## Tuning the mean nearest-neighbour distance of Ir (fcc) by pressure

Using Quantum ESPRESSO and PBEsol, a series of runs was performed on Ir (fcc) to locate the pressure at which its mean nearest-neighbour distance equals 2.6975 Å within 0.0008 Å. Only the following settings can be computed: 0, 2.5, 5 and 7.5 GPa.

Starting at 0 GPa, the calculation returns 2.7084 Å. So far the value is too high. It is known that pressure usually brings the atoms closer together. The search therefore continues with 5 GPa, and the result is 2.6971 Å. With 2.6971 Å at 5 GPa, the target of 2.6975 Å is met after two runs. An interpolation between the runs places the exact target of 2.6975 Å near 4.82 GPa.